To find the strain along [110] under uniaxial stress giving CdF2 (fluorite) a mean nearest-neighbour distance of 2.345 Å (tolerance 0.002 Å), a series of vdW-DF-C09 calculations was carried out in SIESTA 5.4.2. The settings open to calculation are limited to -4.5, -3, -1.5 and 0 %.

The first run, at −4.5 %, gives 2.298 Å.

At this stage the result is too low. It is known that stretching a crystal usually moves its atoms apart, so the search moved to −3 %, which gave 2.312 Å.

The last two runs, joined by a straight line, reach the target at approximately +0.5 %. The next run is therefore at 0 %, which gives 2.344 Å.

As this is within the tolerance around the target, the search ends.

Each calculation mentioned above appears in the following table, ordered as it was run.

```
strain (%)  mean nearest-neighbour distance (Å)
−4.5                                      2.298
−3                                        2.312
0                                         2.344
```